This search concerns AuSn8Sb (C222) and its volume per atom. The target is 26.407 Å³, with a tolerance of 0.010 Å³. The setting to vary is the biaxial strain in the (010) plane, and the runs use PBEsol in GPAW 26.7.0. Calculations are available only at -0.75, 0, +0.75 and +1.5 %.

We begin with a run at 0 %. This gives 26.536 Å³. At this point the value is too high. The relevant fact is that stretching a crystal usually gives it more volume. This points to -0.75 % as the next setting. The run gives 26.401 Å³. This is within the tolerance of the target. The search stops here.